**BaNb2SnO6 (P4/mmm): biaxial strain in the (001) plane for a specified mean nearest-neighbour distance**

At which biaxial strain in the (001) plane does BaNb2SnO6 (P4/mmm) have a mean nearest-neighbour distance of 2.1649 Å, within 0.0020 Å? This is determined with PBEsol calculations in VASP 6.6.1. Permitted settings for the runs are -3, -2, -1 and 0 %. Intermediate values are not available.

Starting at 0 % gives 2.1869 Å. Stretching a crystal usually moves its atoms apart. As the value is too high, −2 % is the next setting to try. It gives 2.1636 Å. At −2 %, with 2.1636 Å, the target of 2.1649 Å is met. The search took two runs. Exactly 2.1649 Å corresponds to roughly −1.89 %, by interpolation between the runs.